For Co3NiSi4 (R3), the density depends on the strain along [1-100] under uniaxial stress. This search finds the strain along [1-100] under uniaxial stress that gives a density of 6.48 g/cm³, within 0.01 g/cm³. The calculations are done with PBE in VASP. Runs are possible only at the following settings: -3, -1.5, 0, +1.5 and +3 %.

At 0 %, the first run gives 6.57 g/cm³. The value so far is too high. Since stretching a crystal usually lowers its density, the next setting is taken from the side this points to. That setting is +1.5 %. It gives 6.53 g/cm³. The last two results define a straight line. This line meets the target at about +3.4 %. The next run uses the nearest setting, +3 %, and gives 6.48 g/cm³. This meets the tolerance. The workflow ends the search.